I sought, among 17 crystals that contain nitrogen, a crystal with an elastic constant C33 of 266.1 GPa within 20.0 GPa. The elastic constant C33 was computed with PET-MAD-S 1.6 in UPET, one candidate at a time.

From earlier calculations, the volume per atom of each candidate is already known. I list these values in the following table.

```
candidate   structure  volume per atom (Å³)
In5As2P2N         R3m                 24.52
Hf2WCN2          P3m1                 11.39
AlW2N        P6_3/mmc                 12.57
HfCuN2           P3m1                 11.52
Hf4TaN5        I4/mmm                 11.44
Ga3SbN4          P3m1                 13.02
Zr3WMo2N6        P3m1                 11.23
TaNb2CN2         P3m1                 11.11
TaNb3VN5          R3m                 10.38
Ga2InSb2N       I-4m2                 23.54
KNaPbN2         P-4m2                 20.93
YSc4N5           I4/m                 11.99
Pb2NCl           R-3m                 22.88
ZrHfTi2N4       I-4m2                 10.81
ScAl2GaN4        P3m1                 11.62
AlB2N3          I-4m2                  7.27
AlGa5As2N4       P3m1                 14.53
```

For crystals that contain nitrogen, previous results indicate that the elastic constant C33 is mostly lower when the volume per atom is larger. This tells me which candidate to take next.

The search starts with Hf4TaN5. Its elastic constant C33 is 485.9 GPa. As the value is too high, I went on to AlGa5As2N4, whose volume per atom of 14.53 Å³ is larger. The calculation gives 259.9 GPa. This crystal is the one sought, and two runs were enough to find it.